**Searching crystals of space group R3m that contain tin for a wanted minimum optical phonon frequency**

The task: find, among 11 crystals of space group R3m that contain tin, one with a minimum optical phonon frequency of 51 cm⁻¹, to within 4 cm⁻¹. Each candidate is calculated separately with r2SCAN in the unnamed code. Each candidate's mean nearest-neighbour distance has been calculated before. The values are listed below.

```
candidate  mean nearest-neighbour distance (Å)
GeSnTeSe                                2.8251
Hf2GeSn                                 2.7613
Ge2SnN4                                 1.9787
SnC                                     2.1845
MgSnN2                                  2.0451
Si3Ge4Sn                                2.4222
Ge5Sn3                                  2.5554
ZrSnO3                                  2.0610
HgSnCO                                  2.0882
ZnSnN2                                  2.0413
Si2GeSn                                 2.4502
```

In crystals of space group R3m that contain tin, mean nearest-neighbour distance and minimum optical phonon frequency mostly move in opposite directions: a larger mean nearest-neighbour distance goes with a lower minimum optical phonon frequency. Earlier results show this, and we use it here. First candidate: SnC. Result: 67 cm⁻¹. Since the result is too high, we choose a crystal with a larger mean nearest-neighbour distance. This is Si3Ge4Sn, at 2.4222 Å. Its result is 50 cm⁻¹. The result is within the tolerance of the target. We have found the crystal.